# Search over thickness of a film with (110) faces for a target minimum direct gap in CaC2 (I4/mmm)

Sought here is the thickness of a film with (110) faces at which CaC2 (I4/mmm) attains a minimum direct gap of 1.931 eV, within 0.020 eV, as calculated with r2SCAN in GPAW 26.7.0. Calculations can only be run at 8.1, 10.8, 13.5 and 16.2 Å.

With the first setting, 8.1 Å, the value is 2.347 eV. A value that is too high, from a first run at an extreme setting, leaves settings on one side only. Next in line was 10.8 Å, which gave 2.135 eV. Right direction, not far enough. Going further, to 13.5 Å, gives 2.007 eV. Still short of the target after a step in the right direction, the search moves on to 16.2 Å, which gives 1.926 eV. That is close enough to 1.931 eV, so the search stops after four runs.

In the table that follows, each run is given in the order in which it was performed.

| thickness (Å) | minimum direct gap (eV) |
|---|---|
| 8.1 | 2.347 |
| 10.8 | 2.135 |
| 13.5 | 2.007 |
| 16.2 | 1.926 |